Among 9 crystals of the CsCl type that contain rhodium, one with a density of 7.372 g/cm³ to within 0.100 g/cm³ is sought. Candidates are calculated one after another, using MACE-MPA-0 in MACE. For each candidate, the mean atomic mass is known in advance. The values are as follows.

| candidate | mean atomic mass (u) |
|---|---|
| RhRu | 102 |
| FeRh | 79 |
| MgRh | 64 |
| TiRh | 75 |
| MnRh | 79 |
| CoRh | 81 |
| ZrRh | 97 |
| YRh | 96 |
| ScRh | 74 |

Among crystals of the CsCl type that contain rhodium, a higher mean atomic mass has in earlier results mostly gone with a higher density, and the choice is made accordingly.

The first calculation, for CoRh, gives 10.344 g/cm³. With the value too high, the next choice is MgRh, whose mean atomic mass of 64 u is lower. The calculation gives 6.861 g/cm³. As the result lies below the target, ScRh is chosen next for its higher mean atomic mass of 74 u. It yields 7.316 g/cm³. This lies within the tolerance, which identifies this crystal as the one sought.